# Finding which of the crystals that contain niobium reach a wanted transverse speed of sound

The aim is to find which of 10 crystals that contain niobium has a transverse speed of sound of 4.00 km/s, within 0.10 km/s. The transverse speed of sound is calculated for one candidate at a time, with optB88-vdW in CP2K 2026.2. The candidates are listed below together with their mean nearest-neighbour distance. Each value is taken from earlier calculations.

```
candidate           mean nearest-neighbour distance (Å)
NbP (I4_1md)                                      2.552
NbN (NiAs type)                                   2.219
NbN (rock salt)                                   2.222
NbC (rock salt)                                   2.254
NbZn3 (Cu3Au type)                                2.793
NbMoN2 (P-6m2)                                    2.214
NbAs (I4_1md)                                     2.644
TaNb (CsCl type)                                  2.865
KNbCl6 (F-43m)                                    2.509
TaNbC2 (P4/mmm)                                   2.238
```

Earlier results for crystals that contain niobium show that those with a larger mean nearest-neighbour distance mostly have a lower transverse speed of sound. This guides the choice of candidates. The first calculation is for NbC. It yields a transverse speed of sound of 5.08 km/s. The result is above the target. The next candidate, NbP, has a larger mean nearest-neighbour distance of 2.552 Å and gives 4.06 km/s. This crystal is therefore the one that was sought.